Here's a search through 12 crystals of three elements for a Debye temperature of 365.03 K (tolerance 20.00 K). Each Debye temperature is a MACE-MPA-0 calculation in MACE, done one candidate at a time. From earlier calculations we already know the mean nearest-neighbour distance of every candidate:

```json
[
  {"candidate": "LiTiO2 (R-3m)", "mean nearest-neighbour distance (Å)": 2.09},
  {"candidate": "Li2TiO3 (Immm)", "mean nearest-neighbour distance (Å)": 2.00},
  {"candidate": "In3Pd8Sn (P-6m2)", "mean nearest-neighbour distance (Å)": 2.71},
  {"candidate": "V4ZnC3 (P6_3/mmc)", "mean nearest-neighbour distance (Å)": 2.12},
  {"candidate": "CoMoSi4 (P4/mmm)", "mean nearest-neighbour distance (Å)": 2.36},
  {"candidate": "In3CoNi2 (Cmmm)", "mean nearest-neighbour distance (Å)": 2.63},
  {"candidate": "NiCu3Ru (I4mm)", "mean nearest-neighbour distance (Å)": 2.53},
  {"candidate": "MgZn5O6 (Cm)", "mean nearest-neighbour distance (Å)": 2.00},
  {"candidate": "Co2Ni3Si10 (I4/mmm)", "mean nearest-neighbour distance (Å)": 2.33},
  {"candidate": "AlCoCu (I4mm)", "mean nearest-neighbour distance (Å)": 2.45},
  {"candidate": "YCo4Ni (Cmmm)", "mean nearest-neighbour distance (Å)": 2.48},
  {"candidate": "Al3InSe4 (Pm-3m)", "mean nearest-neighbour distance (Å)": 2.80}
]
```

Looking at earlier results for crystals of three elements, those with a larger mean nearest-neighbour distance tend to have a lower Debye temperature. I used that to pick candidates.

Starting with YCo4Ni, the calculated Debye temperature is 398.78 K.

That's too high, so next is a crystal with a larger mean nearest-neighbour distance: NiCu3Ru, at 2.53 Å. It gives 368.44 K.

This crystal fits 365.03 K, which means the search is over after two runs.